So for Na3SbS3 (R3c), we're looking for the pressure where the lattice parameter a comes out at 11.5017 Å, within 0.0200 Å. The runs are PBEsol, done in VASP. The choices are 0, 2, 4 and 6 GPa. Those are the only settings we can run.

Let's begin at 6 GPa. We get 11.2162 Å. Right now we are too low. Here is the physics: pressure usually shortens the lattice parameters. That points to 2 GPa. The result is 11.4303 Å. Draw a straight line through the last two runs. It hits the target at about 0.7 GPa. The nearest setting we can use is 0 GPa. There we get 11.5485 Å. So the search ends without a match. The target is 11.5017 Å. It sits between 0 GPa and 2 GPa. There is no setting between those two. The best we have is 0 GPa, which gives 11.5485 Å. A linear estimate puts the target at about 0.8 GPa.